# Finding the strain along the line at right angles to a shortest lattice vector under uniaxial stress that gives VTe2 (single layer) a wanted maximum atomic spin moment

For VTe2 (single layer), we search for the strain along the line at right angles to a shortest lattice vector under uniaxial stress that yields a maximum atomic spin moment of 0.980 μB, allowing a deviation of 0.005 μB. Each trial is a calculation with PBE in Quantum ESPRESSO. A run is possible at each of 0, +0.75, +1.5 and +2.25 %, and these are the only settings we can use.

We begin at +2.25 %, where the calculation yields 1.055 μB. An extreme setting was used for the first run, and the value it produced is too high. This leaves settings on one side only, and the natural next step is +0.75 %. That run gives 0.980 μB. This lies within the tolerance of the target, so the search ends here.